Sought: a crystal among 9 crystals of two elements with a minimum direct gap of 0.746 eV, to within 0.080 eV. Calculations use B3LYP in PySCF, one candidate after another. Before these calculations, all structures had been relaxed with r2SCAN+D3(BJ). The table gives the mean atomic mass, already known, for every candidate.

```json
[
  {"candidate": "HfS2 (P2_1/m)", "mean atomic mass (u)": 81},
  {"candidate": "ZrSe2 (P4_2/nmc)", "mean atomic mass (u)": 83},
  {"candidate": "ZrSe2 (CdI2 type)", "mean atomic mass (u)": 83},
  {"candidate": "HgS (P3_221)", "mean atomic mass (u)": 116},
  {"candidate": "HfSe2 (CdI2 type)", "mean atomic mass (u)": 112},
  {"candidate": "Bi2Te3 (R-3m)", "mean atomic mass (u)": 160},
  {"candidate": "Sb2Te3 (R-3m)", "mean atomic mass (u)": 125},
  {"candidate": "HfS2 (CdI2 type)", "mean atomic mass (u)": 81},
  {"candidate": "HCl (Cmc2_1)", "mean atomic mass (u)": 18}
]
```

Among crystals of two elements, a higher mean atomic mass mostly goes with a smaller minimum direct gap, according to earlier results. The choice of candidate follows this.

HfS2 (P2_1/m) comes first. Its minimum direct gap is 2.846 eV. That lies above the target. Choosing a higher mean atomic mass leads to HfSe2, at 112 u, which gives 2.747 eV. That is too high, so a crystal with a higher mean atomic mass comes next: Sb2Te3, with 125 u. It gives 0.740 eV. This crystal is the one that was looked for, so the search ends here.